**Matching an ionisation energy within films with (10-10) faces**

The goal is to find, among 11 films with (10-10) faces, one with an ionisation energy of 8.7 eV ± 0.1 eV. Each candidate is calculated with PBEsol in GPAW 26.7.0. All calculations start from structures relaxed with PBE. For each candidate, the band gap is already known from previous calculations:

```json
[
  {"candidate": "Li4Cl3F(10-10)", "crystal structure": "–", "film": "14 Å, F at the surface", "band gap (eV)": 5.70},
  {"candidate": "LiMgP(10-10)", "crystal structure": "P-62m", "film": "11.3 Å", "band gap (eV)": 0.55},
  {"candidate": "CdTe(10-10)", "crystal structure": "wurtzite", "film": "4.0 Å", "band gap (eV)": 1.86},
  {"candidate": "LuF3(10-10)", "crystal structure": "P-3m1", "film": "13.4 Å", "band gap (eV)": 6.60},
  {"candidate": "HfTiC2(10-10)", "crystal structure": "R-3m", "film": "3.7 Å", "band gap (eV)": 0.40},
  {"candidate": "SiC(10-10)", "crystal structure": "P6_3mc", "film": "10.7 Å, H-capped", "band gap (eV)": 2.45},
  {"candidate": "GaAlN2(10-10)", "crystal structure": "R-3m", "film": "3.4 Å", "band gap (eV)": 0.28},
  {"candidate": "Ga3InN4(10-10)", "crystal structure": "–", "film": "11 Å, In at the surface", "band gap (eV)": 0.42},
  {"candidate": "AlN(10-10)", "crystal structure": "wurtzite", "film": "10.8 Å", "band gap (eV)": 2.64},
  {"candidate": "SiO2(10-10)", "crystal structure": "P3_121", "film": "15.9 Å", "band gap (eV)": 2.51},
  {"candidate": "GaAs(10-10)", "crystal structure": "wurtzite", "film": "10.5 Å", "band gap (eV)": 0.88}
]
```

In earlier results for films with (10-10) faces, the ionisation energy is mostly higher where the band gap is larger. The search relies on this within these crystals.

1. The first candidate is AlN(10-10), with an ionisation energy of 5.7 eV.
2. Too low. The next candidate, LuF3(10-10), has a larger band gap of 6.60 eV and gives 8.7 eV.

It is the crystal that was looked for, found after two runs.